Runs with GLLB-SC in GPAW 26.7.0 are used to find the shear strain between [001] and [110] at which NaNbO3 (P4mm) reaches a minimum direct gap of 4.971 eV. A deviation of up to 0.020 eV is accepted. Before these calculations, the structures had been relaxed with HSE06. The runs are limited to 0, +1.8, +3.6 and +5.4 %.

The first run, at 0 %, gives 4.719 eV. The first run sat at the edge of the available settings. Its value came out too low. All remaining candidates lie on one side, and +3.6 % is next. It yields 5.028 eV. Between 0 % and +3.6 %, the value must pass the target. A run at +1.8 % gives 4.940 eV. No setting meets the target. The results for the neighbours +1.8 % and +3.6 % bracket 4.971 eV, but both miss the tolerance. The nearest is +1.8 %, at 4.940 eV. Linear interpolation puts the target near +2.4 %.